Finding the strain along [001] under uniaxial stress that gives WMo3N4 (C2/m) a prescribed density

Calculations with SevenNet-0 in SevenNet 0.13.0 are used to determine the strain along [001] under uniaxial stress at which the density of WMo3N4 (C2/m) equals 10.766 g/cm³, within 0.008 g/cm³. It is assumed that runs are possible at -2, -1, 0, +1 and +2 % and at no other settings.

A first run is made at 0 %, and a value of 10.695 g/cm³ is obtained. The next setting is fixed by the observation that stretching a crystal usually lowers its density. As the present value is too low, the run is made at −1 %. It gives 10.730 g/cm³. Drawing a straight line through the two most recent results places the target at about −2.0 %. The calculation is carried out at −2 %, the setting closest to this, giving 10.768 g/cm³. The required value, 10.766 g/cm³, is reproduced within the tolerance, and the search is concluded.